**Mean nearest-neighbour distance of Zn4SiGeSn2O12 (R3) as a function of pressure**

At which pressure does Zn4SiGeSn2O12 (R3) reach a mean nearest-neighbour distance of 1.9015 Å, within 0.0010 Å? Runs with rigid-ion Morse in LAMMPS 22 Jul 2025 answer this. The available settings are 0, 2.5, 5 and 10 GPa, and no others can be run.

Run 1: 0 GPa, result 1.9143 Å.

As pressure usually brings the atoms closer together, a value that is too high calls for a step toward 5 GPa. That run gives 1.9016 Å. This is within tolerance of the target, so the search ends.